We look for the strain along [110] under uniaxial stress that brings the minimum direct gap of CdS (zinc blende) to 0.946 eV, allowing a deviation of 0.005 eV. Each run uses PBEsol in the unnamed code. Runs are possible at 0, +1, +2 and +3 % and at no other setting.

A first run is made at 0 %, and it gives 1.012 eV. Next comes +2 %, which gives 0.949 eV. It is chosen because the first run, made at the extreme setting, gave a value that was too high, so only settings on the opposite side are left to try. The search is therefore complete after two runs, with the result within the tolerance.